Calculations with LDA in SIESTA are made for one candidate after another, to find which of 9 crystals of three elements has a volume per atom of 31.7 Å³ within 0.8 Å³.

Each candidate's mean atomic mass is known beforehand and given in the table.

| candidate | mean atomic mass (u) |
|---|---|
| Cd3TeS2 (I4/mmm) | 88.2 |
| GeSn3Pb4 (P2) | 157.2 |
| CaZn3O4 (Amm2) | 37.5 |
| MgPbSe2 (R3m) | 97.4 |
| YAl5N6 (R32) | 25.7 |
| Sr3CaSe4 (Pm-3m) | 77.4 |
| FeNiB2 (Pmc2_1) | 34.0 |
| ZnSn3O4 (P4mm) | 60.7 |
| MgPbO2 (P4/nmm) | 65.9 |

For crystals of three elements, previous results indicate that the volume per atom is mostly larger where the mean atomic mass is higher. Candidates are chosen accordingly.

The first candidate is Sr3CaSe4, whose volume per atom comes out as 28.0 Å³.

This is too low, so a crystal with a higher mean atomic mass is taken next: MgPbSe2, whose mean atomic mass is 97.4 u. It gives 31.1 Å³.

This lies within the tolerance of the target, and the crystal is the one looked for. The search ends after two runs.